The question is at which strain along [100] under uniaxial stress the maximum atomic spin moment of MnCuP (P4/nmm) reaches 3.03 μB, within 0.01 μB. I answered it with WC calculations in SIESTA. The structures were relaxed beforehand with PBE, not with the method used for these values. My runs are limited to -2.4, -1.2, 0, +1.2 and +2.4 %, with nothing in between.

At +2.4 % the first calculation gives 3.12 μB. With the first run placed at one end of the range of settings and its result too high, all remaining candidates lie on a single side. Among them, 0 % comes next, and it gives 3.03 μB. That meets the target within the tolerance, after two runs.